Among 10 crystals with the fcc structure, I look for one with an elastic constant C44 of 29.64 GPa, allowing 7.00 GPa either way. Each candidate is calculated separately with PET-MAD-S 1.6 in UPET.

The following table lists the mean nearest-neighbour distance for every candidate, as known from earlier calculations.

```
candidate  mean nearest-neighbour distance (Å)
Ir                                       2.724
In                                       3.325
Ca                                       3.936
Th                                       3.515
Al                                       2.824
Sb                                       3.372
Rh                                       2.689
Mg                                       3.188
Pt                                       2.794
Ti                                       2.927
```

For crystals with the fcc structure, earlier results suggest that the elastic constant C44 is mostly lower where the mean nearest-neighbour distance is larger. I let this guide the search.

1. I begin the search with Ca and obtain an elastic constant C44 of 18.72 GPa.
2. That is too low, so I turn to a crystal with a smaller mean nearest-neighbour distance: Sb, whose mean nearest-neighbour distance is 3.372 Å. It gives 4.57 GPa.
3. The result for Sb moved away from the target, against the rule of thumb, so the mean nearest-neighbour distance is not all that counts. I carry on with the search. Since the value is too low, I choose a crystal with a smaller mean nearest-neighbour distance, namely Mg at 3.188 Å. Its result is 28.18 GPa.

This crystal meets the requirement, so no further candidates need to be checked.